This page records a search for the strain along [001] under uniaxial stress at which the density of states near the Fermi level of Nb3Si (Pm-3n) comes to 1.114 states/eV per atom, with a tolerance of 0.009 states/eV per atom. All runs use r2SCAN in GPAW. The set of possible runs is fixed: 0, +0.8, +1.6 and +2.4 %.

At 0 %, the first value obtained is 1.290 states/eV per atom.

The first setting tried sits at the edge of the range, and the result was too high. Only settings on one side are left to try. +1.6 % comes next and yields 1.190 states/eV per atom.

A linear estimate from the last two runs gives about +2.82 %. The nearest setting we can use is +2.4 %, and it yields 1.115 states/eV per atom.

This meets the target of 1.114 states/eV per atom within the tolerance, so no further runs are needed.